This search goes through 13 crystals that contain silicon to find one with a band gap of 3.305 eV, within 0.300 eV. Candidates are calculated one by one with G0W0@PBE, using VASP 6.6.1. The structures used here are not relaxed with the same method. They were relaxed earlier with r2SCAN.

For every candidate, the mean atomic mass is already known. It is listed in the table below.

```
candidate,mean atomic mass (u)
Hf2SiGeO8 (C2/m),49
Si2SnO6 (C2),30
Si2GeSnO8 (C2),31
Si5SnC6 (C2),28
SiGe (P3m1),50
MgSiN2 (P3m1),20
HfSi3O8 (P2/m),33
Si11Ge (C2),32
Si4Ge3Sn (Pmm2),56
SiGeO4 (F-43m),27
SiGe (I2_12_12_1),50
Si3Sn (R3m),51
YScSi2O7 (C2),27
```

To decide which candidate to try, we use what is known about crystals that contain silicon. Earlier results show that those with a higher mean atomic mass mostly have a smaller band gap. The first calculation is for Si4Ge3Sn and gives 0.828 eV. Too low. Following the rule of thumb, we pick Hf2SiGeO8, with a lower mean atomic mass of 49 u. The result is 3.434 eV. This result is within the tolerance, so this is the crystal being sought.